We determine, with PBE0@PBE calculations in GPAW 26.7.0, the biaxial strain in the (0001) plane that brings the minimum direct gap of SiC (P3m1) to 4.606 eV within 0.004 eV. The geometries were taken from an earlier relaxation with PBE. Calculations are available only at 0, +1, +2 and +3 %.

At 0 %, the first run yields 4.624 eV.

With the extreme setting already giving too high a value, only settings in one direction are left to test. Next is +1 %, with a result of 4.608 eV.

With this result inside the tolerance, the search is complete after two runs.